Let me now determine at which pressure the lattice parameter a of Rb4PdPtF12 (R-3m) equals 6.089 Å to within 0.020 Å. I calculate it with PBE, running CP2K 2026.2. Runs are possible at 0, 1.5, 3 and 6 GPa, and at no other settings.

Starting at 0 GPa, I find 6.269 Å. The value so far is too high. Since pressure usually shortens the lattice parameters, I move to 1.5 GPa, which gives 6.097 Å. The result lies within the tolerance of the target, so I am done after two runs.